## Search among crystals of space group P3m1 that contain sulfur for a set band gap

Which of these 10 crystals of space group P3m1 that contain sulfur has a band gap of 0.29 eV, within 0.05 eV? We calculate the band gap one candidate at a time, using LDA in GPAW 26.7.0. Structures were not relaxed in these runs. They had been relaxed earlier with PBE. Known mean atomic mass for all candidates:

| candidate | mean atomic mass (u) |
|---|---|
| Zn4Hg4TeSe3S4 | 97 |
| MgCdSeS | 62 |
| Hg6TeSe4S | 140 |
| ZnHgTeS | 106 |
| Zn4Hg4Te3SeS4 | 103 |
| Hg2SeS | 128 |
| Mg6TeSe4S | 52 |
| Mg3TeSeS | 52 |
| Zn3Sn5SeS7 | 68 |
| Be3HgS4 | 44 |

Guide for the choice: among crystals of space group P3m1 that contain sulfur, a higher mean atomic mass has mostly come with a smaller band gap in earlier results. Run 1 is Mg6TeSe4S. The band gap comes out at 1.29 eV. Too high. We choose ZnHgTeS, with a higher mean atomic mass of 106 u. It gives 0.00 eV. A straight line through the last two results puts the target at a mean atomic mass of about 94 u. Of those left, Zn4Hg4TeSe3S4 comes nearest (97 u). It gives 0.00 eV. Too low, so we look for a lower mean atomic mass. Zn3Sn5SeS7 has 68 u. It gives 0.26 eV. This is the crystal in question, and the search is done.